**Search over share of P replaced by Sb for a target elastic constant C44 of GaInP2 (R3m)**

The question was at which share of P replaced by Sb the elastic constant C44 of GaInP2 (R3m) reached 12.99 GPa, within 1.00 GPa. I answered it with calculations using SevenNet-l3i5 in SevenNet. I was limited to runs at 0, 50, 75 and 100 %, so no intermediate settings were tried.

Starting at 75 %, I got 15.89 GPa. Too high, and one point was not enough to know the direction. A second run at 0 % gave 32.26 GPa.

Drawing a straight line through the last two results put the target at roughly 88 %, so I ran the closest available setting, 100 %. It gave 12.58 GPa. Since that was close enough to 12.99 GPa, no further runs were needed.